Which of 10 films with (001) faces that contain sulfur has a work function of 4.67 eV, within 0.06 eV? We calculate the work function for one candidate at a time, with PBE in the unnamed code. The mean nearest-neighbour distance of every candidate is already known from earlier calculations. Here they are.

```
candidate     crystal structure                    film  mean nearest-neighbour distance (Å)
Pb3Se2S(001)               Immm                   6.5 Å                               2.9751
NbPS(001)                  Immm                  18.0 Å                               2.4688
S(001)                     Cmmm                  12.9 Å                               2.3641
TaTeS(001)                F-43m                  16.0 Å                               2.5668
GaMo4S8(001)              F-43m                  14.7 Å                               2.3291
Ti3Se2S(001)                  –   9 Å, S at the surface                               2.5094
YbS(001)              rock salt                  17.0 Å                               2.7608
RuS2(001)                  Pnnm                   3.6 Å                               2.2094
CoMo2S4(001)               C2/m                  10.8 Å                               2.2714
TeS2(001)                     –  10 Å, S at the surface                               2.5811
```

Earlier results for films with (001) faces that contain sulfur show a pattern. Those with a larger mean nearest-neighbour distance mostly have a smaller work function. This guides the choice of the next candidate. First up is Ti3Se2S(001), with a work function of 3.88 eV. To bring the value up, we need a smaller mean nearest-neighbour distance. GaMo4S8(001) has 2.3291 Å and gives 5.05 eV. A linear estimate points to a mean nearest-neighbour distance near 2.3877 Å. The nearest remaining candidate is S(001), with 2.3641 Å. Its result is 4.63 eV. That matches the target of 4.67 eV. The search ends here, after three runs.